The task is to find a crystal with a band gap of 5.14 eV, within 0.20 eV, among 14 crystals of three elements. Calculations run one by one with B3PW91 in VASP 6.6.1. Geometry relaxation was done separately, using HSE06.

The table lists the mean atomic mass of all candidates, known beforehand.

| candidate | mean atomic mass (u) |
|---|---|
| BaMoO4 (I4_1/a) | 49.5 |
| NbGaO4 (P2/c) | 37.8 |
| AlGaO3 (R3c) | 28.9 |
| BaMnF6 (Fm-3m) | 38.3 |
| InCuO2 (R-3m) | 52.6 |
| MnZnF6 (Fm-3m) | 29.3 |
| MgCdS2 (P3m1) | 50.2 |
| TaGaO4 (P2/c) | 52.4 |
| AlAgO2 (R-3m) | 41.7 |
| SrMnF6 (Fm-3m) | 32.1 |
| GaAgO2 (R-3m) | 52.4 |
| BaCu2O2 (I4_1/amd) | 59.3 |
| MgMnF6 (Fm-3m) | 24.2 |
| Pt2SeS (P4_2) | 125.3 |

The search relies on earlier results for crystals of three elements. In these, the band gap is mostly smaller where the mean atomic mass is higher.

The search starts with AlGaO3, which gives 6.14 eV.

That is too high. Next comes a crystal with a higher mean atomic mass: AlAgO2, at 41.7 u. It gives 3.21 eV.

Drawing a straight line through the last two results gives a mean atomic mass of about 33.3 u. SrMnF6, at 32.1 u, is the nearest candidate left. Its result is 5.70 eV.

By a straight line through the last two points, the target lies at a mean atomic mass of about 34.3 u. The next pick is NbGaO4 (37.8 u), which gives 5.05 eV.

The target was 5.14 eV. This crystal meets it. No further candidates are needed.